Among 9 crystals of space group P-6 that contain oxygen, the task is to find one with a band gap of 4.00 eV, within 0.10 eV. Candidates were run with PBEsol in VASP, one by one. The table below gives the mean atomic mass of each candidate, which is known beforehand.

```json
[
  {"candidate": "HfSn5O6", "mean atomic mass (u)": 72},
  {"candidate": "Zr5HfO6", "mean atomic mass (u)": 61},
  {"candidate": "HfMn5O6", "mean atomic mass (u)": 46},
  {"candidate": "YInH6O6", "mean atomic mass (u)": 22},
  {"candidate": "BaSrH3NO6", "mean atomic mass (u)": 28},
  {"candidate": "LuYH6O6", "mean atomic mass (u)": 26},
  {"candidate": "LaYH6O6", "mean atomic mass (u)": 24},
  {"candidate": "HfTi5O6", "mean atomic mass (u)": 43},
  {"candidate": "YScH6O6", "mean atomic mass (u)": 17}
]
```

Within crystals of space group P-6 that contain oxygen, the mean atomic mass and the band gap have mostly moved in opposite directions in earlier results: a higher mean atomic mass, a smaller band gap. That helps decide where to look.

The search begins with Zr5HfO6, which gives 0.00 eV.

Since the value is too low, the next candidate should have a lower mean atomic mass. That is YInH6O6, at 22 u, and it yields 2.95 eV.

Too low, so we looked for a lower mean atomic mass. The choice is YScH6O6, whose mean atomic mass is 17 u, and the result is 4.03 eV.

That matches the target of 4.00 eV, and the search ends with this crystal.